We calculate the density of 9 crystals of space group P3m1 one by one with SevenNet-l3i5 in SevenNet 0.13.0 until one lands within 0.090 g/cm³ of 4.619 g/cm³.

The following table gives the mean atomic mass of every candidate.

```
candidate   mean atomic mass (u)
GaB2As3                       53
Al5InN6                       28
Si5Ge6Pb                      65
In4AsN3                       72
MgZn2Te3                      90
In3SbAs2                     103
Ga2InBi3                     147
TiC                           30
Li2AlGa2As                    43
```

The choice draws on earlier results for crystals of space group P3m1: where the mean atomic mass is higher, the density is mostly higher as well.

The first candidate is Li2AlGa2As, with a density of 3.873 g/cm³.

To raise the value, we pick a crystal with a higher mean atomic mass, Si5Ge6Pb at 65 u. It gives 4.592 g/cm³.

The result lies within the tolerance, so this is the crystal we look for, found after two runs.